# Picking one of the crystals that contain arsenic by its effective electron mass

Using r2SCAN in VASP, we calculate the effective electron mass of 11 crystals that contain arsenic, one at a time, until we find one at 0.324 mₑ within 0.020 mₑ. For each candidate, the band gap is already known from earlier calculations. The values are collected in the following table.

```
candidate      structure  band gap (eV)
Al5InSbAs3P2          Cm           1.14
La3Au3As4          I-43d           0.78
AlIn5As2P4          P3m1           0.91
K4CdAs2             R-3m           0.98
Ga2CdSiAs4         I-42m           0.78
Ba2AsCl             R-3m           1.39
Zn4Sn4Sb2AsP5         P1           0.57
AlInAs2            I-42d           1.30
Y2AsPO8            I-4m2           5.12
Ca4BiAsO            Cmcm           1.36
AlInAs2            P-4m2           1.20
```

We can use what earlier results tell us about crystals that contain arsenic. In these, the ones with a larger band gap mostly also have a larger effective electron mass, and this steers the search.

The search opens with K4CdAs2, whose calculated effective electron mass is 0.257 mₑ. The value lies below the target, so we turn to Ba2AsCl, whose band gap of 1.39 eV is larger. It comes out at 0.469 mₑ. Joining the last two results with a straight line points to a band gap of about 1.11 eV. Among the remaining crystals, Al5InSbAs3P2 is closest with 1.14 eV. It yields 0.331 mₑ. This crystal matches the target of 0.324 mₑ, so the search ends after three runs.